### Biaxial strain in the (001) plane as a control parameter for the in-plane stress of NaBiP2Se6 (P2_1)

The aim here is to find the biaxial strain in the (001) plane at which the in-plane stress of NaBiP2Se6 (P2_1) equals -0.38 GPa to within 0.03 GPa. The calculations use PBE as implemented in VASP 6.6.1. Calculations are available only at -1, -0.5, +0.5 and +1 %.

The search starts at -0.5 %, where the result is -0.18 GPa.

It is known that more stretching needs more tensile stress. Given a result that is too high, the search continued with -1 %, which gave -0.36 GPa. The value falls within the tolerance, which ends the search after two runs.